## The lattice parameter a of Zr2SN2 (P-3m1) as a function of pressure

At which pressure does the lattice parameter a of Zr2SN2 (P-3m1) come to 3.574 Å, within 0.002 Å? We answer this with PET-OMAD-S calculations in UPET. Runs are available at 0, 2, 4 and 8 GPa and at no other setting.

At 8 GPa, the first calculation yields 3.548 Å. With the value too low, the study turns to the side that the physics favours, because pressure usually shortens the lattice parameters. It runs 4 GPa and obtains 3.569 Å.

The value moves toward the target without reaching it, so the next run goes further, to 2 GPa, and yields 3.581 Å. Between 2 GPa and 4 GPa, two adjacent settings, the result passes through 3.574 Å. Neither setting comes within the tolerance, and the search ends here. 4 GPa lies closest with 3.569 Å. A straight line through both results meets the target at about 3.2 GPa.

We collect all runs in the following table, in the order in which they are made.

| pressure (GPa) | a (Å) |
|---|---|
| 8 | 3.548 |
| 4 | 3.569 |
| 2 | 3.581 |